Among 13 crystals that contain yttrium, one with a heat capacity at 300 K of 18.34 J/(K·mol of atoms), within 0.30 J/(K·mol of atoms), was sought. The heat capacity at 300 K was calculated for one candidate at a time with VASP at the PBEsol level. For all candidates, the mean atomic mass was known beforehand. The values are given below.

```
candidate  structure  mean atomic mass (u)
YB2           P6/mmm                  36.8
YAg        CsCl type                  98.4
Y3Zn2Tl        P-3m1                 100.3
YScN2           P3m1                  40.5
YBi        rock salt                 148.9
Y2CdHg        P4/mmm                 122.7
Y2O3           P-3m1                  45.2
Cs2NaYF6       Fm-3m                  49.2
YRh3B          Pm-3m                  81.7
Y3AgIr2        P-3m1                 126.5
La3YAs4        Pm-3m                 100.7
YCuO2           R-3m                  46.1
Y2MgB6          R-3m                  29.7
```

For crystals that contain yttrium, it was found earlier that the heat capacity at 300 K is mostly higher where the mean atomic mass is higher. This trend is used in selecting candidates.

1. A first calculation for YAg gave 25.43 J/(K·mol of atoms).
2. The value exceeds the target. Accordingly, Y2MgB6, whose mean atomic mass is lower at 29.7 u, was calculated next and yielded 17.83 J/(K·mol of atoms).
3. A linear estimate from the last two results placed the target at a mean atomic mass of about 34.3 u. The nearest candidate left was YB2 (36.8 u), which gave 18.26 J/(K·mol of atoms).

This crystal meets the tolerance and is recorded as the result of the search, which required three runs.